### Biaxial strain in the (001) plane and the maximum zone-centre phonon frequency without LO shift of In4SbP3 (P-43m)

This section asks one question. What biaxial strain in the (001) plane gives In4SbP3 (P-43m) a maximum zone-centre phonon frequency without LO shift of 322.8 cm⁻¹, within 0.5 cm⁻¹? Runs with GFN1-xTB in tblite settle it. The calculations can be done at 0, +0.8, +1.6 and +2.4 % only.

At 0 %, the first run yields 325.5 cm⁻¹.

The search started from an extreme setting. That run gave a value that was too high. All remaining settings therefore lie on one side. The next choice was +0.8 %, which gave 322.8 cm⁻¹. This meets the target of 322.8 cm⁻¹ within the tolerance. The search ends after two runs.